Adjustment of biaxial strain in the (001) plane to reach a prescribed in-plane stress for In2SeS (Pmn2_1)

At which biaxial strain in the (001) plane does the in-plane stress of In2SeS (Pmn2_1) come to -0.72 GPa, within 0.10 GPa? This is answered by r2SCAN calculations carried out in VASP. Results can be obtained at -1.6, -0.8, +0.8 and +1.6 % and at no intermediate or additional settings.

The calculation at +1.6 % yields 0.78 GPa. It is known that more stretching needs more tensile stress. With the current value too high, -0.8 % was therefore chosen next, and -0.44 GPa was obtained.

Linear estimation from the last two runs gives about -1.35 %. The run is made at -1.6 %, the closest available, with the result -0.92 GPa. No setting meets the target. The target of -0.72 GPa lies between the results for the neighbouring settings -1.6 % and -0.8 %, but neither result is within the tolerance. The closest is -1.6 %, with -0.92 GPa. A straight-line interpolation between the two reaches the target at about -1.27 %.

All runs described above are listed below in the order in which they were made.

```
strain (%)  in-plane stress (GPa)
1.6                          0.78
-0.8                        -0.44
-1.6                        -0.92
```